We seek the pressure for which the calculated band gap of SiHCl2 (P2_1/c) equals 6.071 eV within 0.020 eV. All runs use HISS in the unnamed code. The structures used here come from an earlier relaxation with r2SCAN+rVV10. The setting can take only the values 0, 2, 4 and 6 GPa, and each run uses one of these.

The first run, at 0 GPa, gives 6.402 eV. An extreme setting was used first, and the value it produced is above the target. Because no setting lies further out, the search proceeds inward to 4 GPa, which gives 6.063 eV. The target is reached within the tolerance after two runs, and the search ends here. Interpolation between the calculated points puts exactly 6.071 eV near 3.91 GPa.